This section describes a search for the pressure that brings the Fermi velocity of Pt3Sn (Cu3Au type) to 3.311 ×10⁵ m/s, within a tolerance of 0.006 ×10⁵ m/s. All runs used r2SCAN in GPAW. Runs could be performed only at 0, 2, 4, 6 and 8 GPa.

A first run at 0 GPa gives 3.202 ×10⁵ m/s. Because the first run was made at an extreme setting and its value came out too low, the search can move in one direction only. With 2 GPa, the result is 3.234 ×10⁵ m/s. Fitting a straight line to the last two points gives an estimate of about 6.8 GPa. The next run is at the nearest available setting, 6 GPa, and gives 3.297 ×10⁵ m/s. Moving in the same direction, but further, to 8 GPa, gives 3.328 ×10⁵ m/s. No available setting meets the tolerance. The results for 6 GPa and 8 GPa, which are neighbours, bracket the target of 3.311 ×10⁵ m/s, and of the two, 6 GPa comes closest with 3.297 ×10⁵ m/s. Linear interpolation puts the target at about 6.9 GPa.